This workflow searches for the share of Co replaced by Rh that brings the lattice parameter a of Co2CuAg (Cm) to 2.7197 Å (tolerance 0.0050 Å). Each run is a MACE-MPA-0 calculation in MACE. The workflow supports runs at the following settings only: 0, 25, 50, 75 and 100 %.

The first run, at 100 %, gives 2.7417 Å. The first run used a setting at the end of the available range, and its result was too high. Only settings on one side therefore remain, and the next to try is 50 %, which gives 2.6809 Å. Drawing a straight line through the two most recent points suggests about 82 %. The closest setting that can be used is 75 %, yielding 2.7218 Å. As this falls within the tolerance, the search is complete after three runs.